The question is at which pressure the lattice parameter a of LaS (rock salt) reaches 5.6752 Å, within 0.0070 Å. I answered it with PET-OMAD-S calculations in UPET. The only settings I can do runs at are 0, 2, 4 and 6 GPa.

First I tried 0 GPa. That gives 5.8242 Å. The result so far is too high, and pressure usually shortens the lattice parameters. That points to 4 GPa, and the run there gave 5.7130 Å. A linear estimate from the last two runs gives roughly 5.4 GPa, so the next run was at 6 GPa, the closest I can do, with 5.6794 Å. This is close enough to 5.6752 Å, so no further runs were needed.